Which of 11 crystals that contain lead has a maximum zone-centre phonon frequency without LO shift of 773.12 cm⁻¹, within 30.00 cm⁻¹? To find out, the maximum zone-centre phonon frequency without LO shift is calculated with WC in SIESTA 5.4.2, one candidate at a time. Earlier calculations supply one number per candidate, the mean nearest-neighbour distance:

| candidate | structure | mean nearest-neighbour distance (Å) |
|---|---|---|
| PbTiO3 | P4mm | 2.03 |
| GePb2C | R3m | 2.44 |
| Li2PbO2 | C2/c | 1.93 |
| Pb2SO | Pmma | 2.69 |
| HfTiPb2O6 | Amm2 | 2.04 |
| Pb2SeS | P4/mmm | 3.02 |
| Pb4TeSe2S | Pmm2 | 3.03 |
| BaPbCl6 | R-3m | 2.69 |
| SnPb | NiAs type | 3.16 |
| ZnPbTeSe | P3m1 | 2.66 |
| ZrTiPb2O6 | P4/mmm | 2.14 |

Earlier results for crystals that contain lead show that those with a larger mean nearest-neighbour distance mostly have a lower maximum zone-centre phonon frequency without LO shift. This guides the choice of the next candidate.

We begin with Pb2SeS. Its maximum zone-centre phonon frequency without LO shift comes out as 113.23 cm⁻¹.

The result lies below the target. We move to a crystal with a smaller mean nearest-neighbour distance, Li2PbO2 (1.93 Å), and get 753.14 cm⁻¹.

That matches the target of 773.12 cm⁻¹ within the tolerance, so the search ends with this crystal.